Which of 11 sheets that contain sulfur has an ionisation energy of 5.3 eV, within 0.1 eV? We calculate the ionisation energy one candidate at a time with vdW-DF-cx in SIESTA 5.4.2.

Earlier calculations give the band gap of each candidate:

| candidate | form | band gap (eV) |
|---|---|---|
| WMoS4 | 2 layers | 1.3 |
| HfSnS4 | single layer | 0.1 |
| PtSnS4 | single layer | 1.2 |
| ZrSn2S6 | single layer | 0.8 |
| MoS2 | turned 180°, S over Mo | 1.2 |
| Sc2Ge2S5 | single layer | 1.1 |
| ZrTi2S6 | single layer | 0.3 |
| Ge2SeS | 2 layers | 1.1 |
| ZrHf2S6 | single layer | 1.1 |
| HfS2 | single layer | 1.1 |
| HfTiS4 | single layer | 0.6 |

Among sheets that contain sulfur, a larger band gap has mostly gone with a lower ionisation energy in earlier results, and this guides the search.

HfSnS4 is tried first, with an ionisation energy of 6.5 eV. The value is too high. ZrSn2S6, with a larger band gap (0.8 eV), gives 6.7 eV. The step to ZrSn2S6 went the wrong way, showing that the band gap is not all that counts. We continue. Since the value lies above the target, we turn to WMoS4, whose band gap is larger at 1.3 eV. It gives 5.3 eV. This crystal fulfils the requirement, and the search is complete after three runs.